Mean nearest-neighbour distance of FeS2 (Pnnm) as a function of pressure

Question: at which pressure does the mean nearest-neighbour distance of FeS2 (Pnnm) reach 2.174 Å, within 0.003 Å? We answer this with PBEsol calculations in VASP 6.6.1. The list of possible settings is fixed: 0, 5, 10 and 15 GPa. Runs at other settings are not possible.

Run 1 is at 0 GPa and gives 2.195 Å. So far the result is too high. From physics, pressure usually brings the atoms closer together. The next setting is chosen on the side this points to. 5 GPa gives 2.175 Å. That is within the tolerance of the target. The search ends here.